For AuPd (R-3m), the volume per atom should be 15.933 Å³, within 0.006 Å³. Which strain along [1-100] under uniaxial stress gives this? EAM calculations in LAMMPS 22 Jul 2025 are used to find out. Runs are possible only at -1.2, 0, +1.2 and +2.4 %.

At 0 %, the first run gives 15.844 Å³. The result is too low. Recall that stretching a crystal usually gives it more volume. We therefore try +2.4 % and get 15.929 Å³. That is close enough. The search took two runs.